Finding the share of O replaced by N that gives In2Si2O7 (C2/m) a chosen distance to the site's neighbours

We seek the share of O replaced by N at which In2Si2O7 (C2/m) has a distance to the site's neighbours of 1.6704 Å, to within 0.0010 Å, and we use PET-OMat-S+D3(BJ) in UPET to find it. The calculations cover only the settings 0, 4.76, 7.14 and 14.29 %.

We start the search at 7.14 %, which gives 1.6730 Å. Too high a value and only one run leave the direction open. A second calculation at 4.76 % returns 1.6701 Å. Here the result reaches the target of 1.6704 Å within the tolerance, and the search ends.